Among 14 crystals that contain niobium, a crystal with a formation energy of −2.93 eV/atom, to within 0.09 eV/atom, was sought. Candidates were calculated one after another with PBEsol, using Quantum ESPRESSO 7.5.

The table below gives the mean nearest-neighbour distance of every candidate, as known from previous calculations.

```
candidate	structure	mean nearest-neighbour distance (Å)
TiNbPb2Se6	P-3m1	2.66
HfNb3N4	Pm-3m	2.20
TiNbO4	Pmn2_1	1.97
TiNbS4	R-3m	2.45
Na2TaNbO6	Pmm2	2.05
Ta3Nb3CN2	P3m1	2.16
NbInO4	P-4m2	2.02
Ta2Nb2AsP3	Cm	2.52
Zr4NbN5	R-3m	2.25
SrNbO3	Imma	2.13
NbW3	R-3m	2.75
ZrNbCN	P4mm	2.21
Ti2NbVS8	P2/m	2.36
Ti3Nb3Al2C4	P3m1	2.25
```

For crystals that contain niobium, previous results indicated that the mean nearest-neighbour distance and the formation energy mostly rose together, those with a larger mean nearest-neighbour distance having a higher formation energy. This informed the selection. The search began with NbW3, which gave a formation energy of −0.06 eV/atom. The value lay above the target, so the search moved to a smaller mean nearest-neighbour distance. For NbInO4, with 2.02 Å, the calculation gave −2.20 eV/atom. Being too high, the result led to the choice of TiNbO4, a crystal with a smaller mean nearest-neighbour distance of 1.97 Å, which yielded −2.88 eV/atom. The crystal was therefore the one sought, and the search concluded.